### Which of the crystals of space group Imm2 reaches the wanted formation energy

The aim is to find, among 11 crystals of space group Imm2, a crystal whose formation energy is 0.298 eV/atom to within 0.050 eV/atom. The formation energy was computed with LDA in VASP, one candidate at a time. Before the search, the mean atomic mass of each candidate was already available. It is listed below.

```
candidate   mean atomic mass (u)
Ga2InSb3                     103
Zr3MoN2                       66
GeSn                          96
TaNbP2                        84
Hf4W3                        181
TaNbAs2                      106
Ag2Bi2Se3S                   113
TaNbSb2                      129
SrCuPbO3                      68
AlIn2SbAs2                    88
Hg3TeSeS                     140
```

In earlier results for crystals of space group Imm2, the mean atomic mass and the formation energy mostly rise together, so that a higher mean atomic mass goes with a higher formation energy. We use this to pick candidates.

1. We started with TaNbSb2, which gives -0.120 eV/atom.
2. Too low a value calls for a higher mean atomic mass. The next candidate is Hg3TeSeS, at 140 u, and it gives -0.173 eV/atom.
3. For Hg3TeSeS, the value moved away from the target instead of toward it. Clearly the mean atomic mass is not the only factor, but the search goes on. Since the result is too low, we moved to a higher mean atomic mass and calculated Hf4W3 (181 u), obtaining 0.279 eV/atom.

With this result, the crystal is identified after three runs.